Screening point defects in crystals that contain molybdenum for a target change in volume per atom

The question is which of 12 point defects in crystals that contain molybdenum reaches a change in volume per atom of -2.9 % within 0.1 %. Calculations with r2SCAN in the unnamed code address one candidate at a time.

Distance to the site's neighbours from earlier calculations, by candidate:

| candidate | crystal structure | defect | mean distance to neighbours (Å) |
|---|---|---|---|
| ReMoTe2S2 | Imm2 | Nb-doped, cell of 24 atoms | 2.38 |
| MoSi2 | I4/mmm | V-doped, cell of 27 atoms | 2.58 |
| Sr2ZnMoO6 | I4/m | V-doped, cell of 40 atoms | 1.88 |
| MoPbO4 | I4_1/a | Ta-doped, cell of 24 atoms | 1.87 |
| Ti3Al2Mo3C4 | P3m1 | 25% Sn | 2.98 |
| Zr2Mo2SiC3 | P6_3mc | 25% Al | 2.90 |
| AlMoB | Cmcm | 25% W | 2.35 |
| GaMo2C | P6_3/mmc | V-doped, cell of 32 atoms | 2.02 |
| NiMoP2 | P6_3/mmc | Mn-doped, cell of 32 atoms | 2.49 |
| WMoSi4 | P2 | Ta-doped, cell of 36 atoms | 2.63 |
| W2Mo3Si3 | Ibam | 8.33% Bi | 2.72 |
| KMo3Se3 | P6_3/m | Cl-doped, cell of 28 atoms | 2.67 |

Earlier results for point defects in crystals that contain molybdenum show that those with a larger distance to the site's neighbours mostly have a larger change in volume per atom. This guides the choice of candidates. V-doped MoSi2 is calculated first: -0.6 %. A candidate with a smaller distance to the site's neighbours should bring the value down. The next one is V-doped GaMo2C, whose distance to the site's neighbours is 2.02 Å, and it gives -0.7 %. Above target. Ta-doped MoPbO4, whose distance to the site's neighbours is smaller at 1.87 Å, gives -2.9 %. This crystal is the one sought. Search complete.